The question is at which biaxial strain in the (010) plane the band gap of ZnSiO3 (Imm2) reaches 2.558 eV, within 0.010 eV. We answer it with PBEsol calculations in VASP 6.6.1. Each run must use one of the settings -2, -1, 0, +1 and +2 %. Other settings are not available.

Run 1 is made at 0 %. Result: 2.506 eV.

Too low. To learn the direction, we make a second run at +1 %, which yields 2.441 eV.

From a linear estimate through the two most recent runs, the target should lie at about -0.8 %. The next run is at -1 %, the nearest available setting, and gives 2.565 eV.

This lies within the tolerance around the target of 2.558 eV, so the search ends after three runs.

The following table summarises the runs in the sequence in which they were performed.

| strain (%) | band gap (eV) |
|---|---|
| 0 | 2.506 |
| 1 | 2.441 |
| -1 | 2.565 |